Search among crystals of two elements for a given effective hole mass

The search covers 12 crystals of two elements and looks for an effective hole mass of 0.68 mₑ within 0.02 mₑ. Each candidate is calculated in turn with WC in SIESTA.

The band gap of every candidate is known from earlier calculations and is listed below.

```
candidate     structure  band gap (eV)
MgSe           wurtzite            2.6
BAs            wurtzite            1.3
Na3Sb          P6_3/mmc            0.5
SrS2             I4/mmm            1.3
Si9Ge               R3m            0.4
MgS            wurtzite            3.3
AlP            wurtzite            1.8
NaCl          rock salt            5.1
Na2Te      antifluorite            2.1
Cu2S              Pn-3m            1.5
GeC         zinc blende            1.6
SrO           rock salt            3.2
```

Earlier results for crystals of two elements indicate that those with a larger band gap mostly have a larger effective hole mass, and the search uses this. Run 1: Na3Sb, giving 0.19 mₑ. Since the value is too low, the next candidate is MgSe, whose band gap is larger (2.6 eV). Result: 0.54 mₑ. Linear estimate: band gap of about 3.4 eV. Nearest remaining candidate: MgS (3.3 eV), giving 0.67 mₑ. This crystal is the one sought, and the search ends.